This example searches 13 crystals of three elements for a maximum zone-centre phonon frequency without LO shift of 740.8 cm⁻¹, within 40.0 cm⁻¹. Using the unnamed code with r2SCAN, we calculate the candidates one by one. For each candidate we already know the mean atomic mass, as the following table shows.

| candidate | structure | mean atomic mass (u) |
|---|---|---|
| Al5AsP4 | I-4 | 33.4 |
| ZnGeSb2 | I-42d | 95.4 |
| Cs2PtCl6 | Fm-3m | 74.8 |
| GaAlAs2 | I-42d | 61.6 |
| Al5GaN6 | P3m1 | 24.1 |
| SiC2N4 | Pn-3m | 15.4 |
| SiPN3 | Amm2 | 20.2 |
| CsCdBr3 | P6_3/mmc | 97.0 |
| LiCdBi | P4/nmm | 109.4 |
| Na4LiBr5 | I4/mmm | 49.8 |
| TiVC2 | P-6m2 | 30.7 |
| Hg5Te4Se | R3m | 159.2 |
| LaAl2Ge2 | P-3m1 | 67.6 |

Among crystals of three elements, earlier results show a general pattern: where the mean atomic mass is higher, the maximum zone-centre phonon frequency without LO shift is mostly lower. This helps guide the search.

1. We begin with GaAlAs2. Its maximum zone-centre phonon frequency without LO shift comes out as 365.4 cm⁻¹.
2. Below the target: a lower mean atomic mass is needed, and Al5AsP4, at 33.4 u, gives 435.3 cm⁻¹.
3. That is too low, so the next candidate should have a lower mean atomic mass: SiPN3, at 20.2 u. It gives 1150.1 cm⁻¹.
4. A linear estimate from the two most recent results suggests a mean atomic mass of roughly 27.8 u. The closest candidate left is TiVC2, at 30.7 u, which yields 740.8 cm⁻¹.

So the answer is TiVC2, with a value of 740.8 cm⁻¹. The search needed four runs.